# Search among crystals that contain oxygen for a given volume per atom

The search covers 12 crystals that contain oxygen and looks for a volume per atom of 15.363 Å³ within 0.200 Å³. Each candidate is calculated in turn with PBE in VASP 6.6.1. The mean atomic mass of each candidate is already known:

```json
[
  {"candidate": "ZrSO", "structure": "P4/nmm", "mean atomic mass (u)": 46.4},
  {"candidate": "AgNbO3", "structure": "R3c", "mean atomic mass (u)": 49.8},
  {"candidate": "WTeO2", "structure": "P4/mmm", "mean atomic mass (u)": 85.9},
  {"candidate": "Hf2SiSnO8", "structure": "Cmmm", "mean atomic mass (u)": 52.6},
  {"candidate": "HgPdO2", "structure": "Pmna", "mean atomic mass (u)": 84.8},
  {"candidate": "ZrSnPb2O6", "structure": "Pmm2", "mean atomic mass (u)": 72.0},
  {"candidate": "Na2NbAuO4", "structure": "P-6m2", "mean atomic mass (u)": 50.0},
  {"candidate": "LiCoO2", "structure": "P4/mmm", "mean atomic mass (u)": 24.5},
  {"candidate": "SrNiSi2O6", "structure": "C2/c", "mean atomic mass (u)": 29.8},
  {"candidate": "Cu5SnO6", "structure": "P3m1", "mean atomic mass (u)": 44.4},
  {"candidate": "Zn4B3SbO10", "structure": "Cm", "mean atomic mass (u)": 32.0},
  {"candidate": "MnBiO3", "structure": "R3", "mean atomic mass (u)": 62.4}
]
```

In earlier results on crystals that contain oxygen, mean atomic masses and volumes per atom mostly rise together, a higher mean atomic mass going with a larger volume per atom. The search relies on this. Starting with SrNiSi2O6, the result is 11.816 Å³. Too low. A candidate with a higher mean atomic mass is next, Hf2SiSnO8 (52.6 u), which gives 11.444 Å³. The step to Hf2SiSnO8 led away from the target, which shows that mean atomic mass is only a rough guide. The search proceeds. Next, with a higher mean atomic mass: HgPdO2 (84.8 u), giving 15.332 Å³. The search stops here, since this crystal matches 15.363 Å³.